Pressure as a handle on the mean nearest-neighbour distance of HfN (rock salt)

We look for the pressure at which HfN (rock salt) has a mean nearest-neighbour distance of 2.2606 Å, within 0.0006 Å, using PBE in CP2K. Runs are possible only at the following settings: 0, 1.5, 3 and 4.5 GPa.

At 1.5 GPa, the first result is 2.2567 Å. The value so far is too low. Since pressure usually brings the atoms closer together, the next run uses 0 GPa, which gives 2.2609 Å. This is within the tolerance, so the search ends here.